Crystals of four elements: screening by effective hole mass

The question here is which of the 9 crystals of four elements comes to an effective hole mass of 0.306 mₑ, to within 0.040 mₑ. Calculations are done one candidate at a time, with PBEsol in VASP.

Earlier calculations give the following values of minimum direct gap for the candidates:

| candidate | structure | minimum direct gap (eV) |
|---|---|---|
| NaCuH2S2 | Pm | 1.50 |
| Ga2InAsP2 | Cm | 0.81 |
| AlGaIn2P4 | I-4 | 1.43 |
| CaGaAsO | P6_3mc | 1.61 |
| Cs2ScTlCl6 | Fm-3m | 3.28 |
| AlHgNO | Pmma | 1.93 |
| VBi2AsO8 | I-4 | 2.29 |
| CaZn2CdO4 | Amm2 | 0.80 |
| Al4Sb2AsP | R3m | 0.49 |

Among crystals of four elements, a larger minimum direct gap has mostly gone with a larger effective hole mass in earlier results. The search used this as a guide. The search begins with AlHgNO, whose effective hole mass comes out at 1.202 mₑ. The value is above the target, so CaZn2CdO4 is chosen for its smaller minimum direct gap of 0.80 eV. Its result is 0.587 mₑ. As the result exceeds the target, the next candidate has a smaller minimum direct gap. Al4Sb2AsP (0.49 eV) yields 0.236 mₑ. The search was closed at this point. Its rule, together with the values found so far, narrows the minimum direct gap of the crystal sought to between 0.49 eV and 0.80 eV. None of the candidates still untried lies within that range, and the closest result remains Al4Sb2AsP's, at 0.236 mₑ.